For Sb2O5 (P2_1/c), which pressure gives a mean nearest-neighbour distance of 1.932 Å within 0.001 Å? Calculations with r2SCAN+rVV10 in the unnamed code answer this. We can run at 0, 2.5, 5 and 10 GPa and at no other setting.

Start at 0 GPa. Result: 1.937 Å. The last result was too high. The next step follows because pressure usually brings the atoms closer together. It is 5 GPa, which gives 1.927 Å. The last two points, joined by a straight line, hit the target near 2.5 GPa. Next run: 2.5 GPa. Result: 1.932 Å. This is within the tolerance. The search ends after three runs.